Screening crystals that contain lanthanum for a target density of states near the Fermi level

Which of 17 crystals that contain lanthanum has a density of states near the Fermi level of 0.32 states/eV per atom within 0.03 states/eV per atom? Density of states near the Fermi level is calculated one candidate at a time with r2SCAN+rVV10 in VASP 6.6.1. Each candidate's volume per atom is already known from earlier calculations:

| candidate | volume per atom (Å³) |
|---|---|
| LaIn (CsCl type) | 30.559 |
| LaC2 (I4/mmm) | 16.929 |
| La2WMoN6 (Pmm2) | 13.248 |
| LaAu (CsCl type) | 26.413 |
| RbLi4La (P6/mmm) | 36.721 |
| LaCu (CsCl type) | 23.868 |
| LaAuO3 (cubic perovskite) | 13.970 |
| LaIrGe3 (I4mm) | 19.880 |
| LaInN2 (P4/mmm) | 15.886 |
| LaRu2As2 (I4/mmm) | 18.824 |
| LaSe (rock salt) | 28.129 |
| CaLa2BiO6 (R-3) | 15.921 |
| LaC6 (Pm-3m) | 10.408 |
| LaZn (CsCl type) | 26.028 |
| LaRh3B (Pm-3m) | 15.364 |
| LaNi2Ge2 (I4/mmm) | 17.182 |
| LaAl3Au (I4mm) | 20.649 |

The search is guided by earlier results for crystals that contain lanthanum: where the volume per atom is larger, the density of states near the Fermi level is mostly higher as well. The first candidate, LaNi2Ge2, gives 0.73 states/eV per atom. Above the target, so a smaller volume per atom is tried next. LaC6, at 10.408 Å³, gives 0.35 states/eV per atom. Match found after two runs: this crystal meets 0.32 states/eV per atom within tolerance.